### ScAlBi2O6 (R3): solving for the biaxial strain in the (0001) plane at a given volume per atom

Question: at which biaxial strain in the (0001) plane does the volume per atom of ScAlBi2O6 (R3) reach 12.67 Å³, within 0.03 Å³? We answer it with calculations using SCAN in VASP 6.6.1. The available settings are 0, +1, +2 and +3 %. There are no runs at any other setting.

Starting point: 0 %, which gives 12.29 Å³. We know that stretching a crystal usually gives it more volume. With the current value too low, that points to +2 %, and the run there gives 12.66 Å³. Inside the tolerance. The search finishes after two runs.